The volume per atom of AlGaPN (P3m1) should come to 15.50 Å³, within 0.04 Å³. I searched for the biaxial strain in the (0001) plane that does this, using PBEsol in Quantum ESPRESSO. The calculations can only be done at -2, -1, 0, +1 and +2 %, so those are the values to pick from.

The first run, at 0 %, gave 15.04 Å³. We are too low at this point. It is known that stretching a crystal usually gives it more volume. That points to +2 %, which gives 15.47 Å³. This lies within the tolerance of the target. The search took two runs.